The question is at which strain along [010] under uniaxial stress the transverse strain of W2MoO9 (Cmmm) reaches -0.151 %, within 0.030 %. I answer it with PBEsol calculations in VASP 6.6.1. The protocol allows runs at -2.4, -1.2, +1.2 and +2.4 % and at no other settings.

The first run, at +2.4 %, gives -0.302 %.

So far the value is too low. It is known that a crystal that is stretched in one direction usually shrinks across it. I therefore choose -1.2 % as the next setting and obtain 0.167 %.

A straight line through the last two runs reaches the target at about +1.2 %. The nearest available setting is +1.2 %, which gives -0.152 %.

The result lies within the tolerance. I end the search after three runs.

The following table records each of the runs above, in the order in which they were made.

| strain (%) | transverse strain (%) |
|---|---|
| 2.4 | -0.302 |
| -1.2 | 0.167 |
| 1.2 | -0.152 |